### Thickness of a film with (001) faces as a control on the minimum direct gap of AlAs (Pa-3)

We sought the thickness of a film with (001) faces at which the minimum direct gap of AlAs (Pa-3) reached 2.15 eV to within 0.05 eV, using PBEsol calculations in PySCF. All structures had first been relaxed with r2SCAN. Only the settings 3.5, 7, 10.4 and 13.9 Å were accessible to the calculations.

Starting at 13.9 Å, we obtained 1.10 eV. Because the first run, at an extreme setting, already gave a value that was too low, the search could only move in one direction. 10.4 Å came next and gave 1.49 eV.

The change was in the right direction but too small, so we went on to 7 Å, which gave 1.99 eV. Moving further in the same direction, we ran at 3.5 Å and obtained 2.12 eV. It was within the tolerance, so the search stopped there.